The aim is to find the pressure at which the volume per atom of SrCuPbO3 (Imm2) equals 14.9 Å³ to within 0.1 Å³. Calculations were performed with MACE-MPA-0 in MACE 0.3.16. Within this data set, the setting takes the values 0, 2.5, 5 and 10 GPa only.

The first run, at 0 GPa, gives 15.3 Å³. The result is too high. The side of the next step is fixed by the fact that pressure lowers the volume per atom, and the run at 5 GPa gave 14.5 Å³.

A linear estimate based on the last two runs gives about 2.5 GPa. Of the available settings, 2.5 GPa is closest. It yields 14.9 Å³. The deviation from the target of 14.9 Å³ is within the tolerance, and the search ends after three runs.